To settle which biaxial strain in the (0001) plane yields a volume per atom of 6.957 Å³ for BeO (wurtzite), within 0.009 Å³, a series of MACE-MPA-0 calculations was run in MACE 0.3.16. Runs are available at -1.5, -1, -0.5 and 0 % and at no other settings.

Starting at 0 %, the calculation returns 7.070 Å³. It is known that stretching a crystal usually gives it more volume. Since the value found so far is too high, the search shifts accordingly to −0.5 %, where the result is 7.012 Å³.

On a linear estimate, the target lies at about −0.97 %. The nearest setting that can be used is −1 %, and it gives 6.955 Å³. That is within the tolerance, so the search ends there, after three runs.